From a set of 12 crystals of space group Pm, a crystal with a band gap of 1.691 eV is sought, with a tolerance of 0.040 eV. The band gap is computed for one candidate at a time using HSE06@PBE in GPAW. All calculations were performed on structures that had been relaxed beforehand with r2SCAN+D3(BJ). The following table lists the candidates and their known mean atomic mass.

| candidate | mean atomic mass (u) |
|---|---|
| W2Mo2Te5S3 | 107.81 |
| W3MoTe2SeS5 | 95.16 |
| GaIn3Te4 | 115.57 |
| ZrHfSn2S8 | 63.63 |
| Sb4Te2SeS3 | 91.74 |
| W3MoSeS7 | 79.24 |
| Hf2Se3S | 104.33 |
| W3MoTeSe3S4 | 95.02 |
| Al5Ga3Te3Se3S2 | 64.24 |
| Bi4SeS3Cl4 | 96.07 |
| GaIn3Se4 | 91.26 |
| W3MoSe4S4 | 90.97 |

The selection of candidates is guided by earlier results for crystals of space group Pm, in which a higher mean atomic mass mostly goes with a smaller band gap.

The first candidate is W3MoSe4S4, whose band gap comes out as 1.274 eV.

The value lies below the target. The search therefore moves to W3MoSeS7, whose mean atomic mass of 79.24 u is lower, and obtains 1.406 eV.

As the result is too low, a candidate with a lower mean atomic mass is taken next. For Al5Ga3Te3Se3S2 (64.24 u), the calculation gives 1.598 eV.

Since the result falls short of the target, the next candidate should have a lower mean atomic mass. ZrHfSn2S8, at 63.63 u, is selected and yields 1.919 eV.

The search ends without a match. Based on the results so far and the rule that guided the search, the wanted crystal should have a mean atomic mass between 63.63 u and 64.24 u, but none of the remaining candidates falls in that interval. After four runs, the closest result was that of Al5Ga3Te3Se3S2, at 1.598 eV.